Among 13 crystals of space group P3m1 that contain iridium, is there one whose density of states near the Fermi level comes to 1.048 states/eV per atom, within 0.030 states/eV per atom? The density of states near the Fermi level of each candidate is worked out in turn, using r2SCAN in VASP. Before any of these values were calculated, the structures were relaxed using PBEsol.

Each candidate comes with a known mean atomic mass, listed here:

```
candidate    mean atomic mass (u)
CoIr                        125.6
NiCuIr                      104.8
NiPd2IrSi2                   86.7
NiIr                        125.5
Al4Ni3Cu2Ir                  60.3
Al6Pt3Ir                     93.9
Co2NiIr                      92.2
CuPtIr                      150.3
Al6CoIr3                     79.7
Al3NiRhIr                    72.5
Al3CuIrMo3                   78.1
NiIr2SiGe2                  102.7
CuIrSbAs                    113.1
```

Earlier results for crystals of space group P3m1 that contain iridium show that those with a higher mean atomic mass mostly have a higher density of states near the Fermi level as well, which helps to guide the choice.

Beginning with Al6Pt3Ir, we obtain a density of states near the Fermi level of 0.242 states/eV per atom. That is too low, so the next candidate should have a higher mean atomic mass: CuPtIr, with 150.3 u. It gives 1.240 states/eV per atom. Too high, so we turn to a lower mean atomic mass, choosing CoIr (125.6 u), which gives 1.058 states/eV per atom. This crystal is the one the search set out to find.